### Locating the strain along [010] under uniaxial stress that yields the required transverse strain in PdPt3Ge4 (Pm)

Runs with PBE in VASP are used to determine the strain along [010] under uniaxial stress at which PdPt3Ge4 (Pm) has a transverse strain of -0.7 %, within 0.1 %. Runs can be carried out at -2, -1, +1 and +2 %, and nowhere in between.

The search begins at -2 %, which gives 0.7 %. At this stage the result is too high. It is known that a crystal that is stretched in one direction usually shrinks across it, so the search moved to -1 %, which gave 0.4 %. The last two runs, joined by a straight line, reach the target at approximately +2.7 %. The next run is therefore at +2 %, which gives -0.7 %. That is close enough to the target of -0.7 %, and the search stops after three runs.